The aim was to find the pressure at which the minimum direct gap of AlGaIn2S6 (P-6m2) reached 0.92 eV, within 0.01 eV. This was answered with r2SCAN calculations in GPAW. The structures used here came from an earlier relaxation with PBEsol. No runs were possible between or beyond the listed settings, which were 0, 1, 2 and 4 GPa.

The first run, at 0 GPa, gave 0.85 eV. After the first run at an extreme setting gave a value that was too low, the search was limited to settings on one side. The result for 1 GPa was 0.92 eV. That met the target of 0.92 eV within the tolerance, so the search stopped.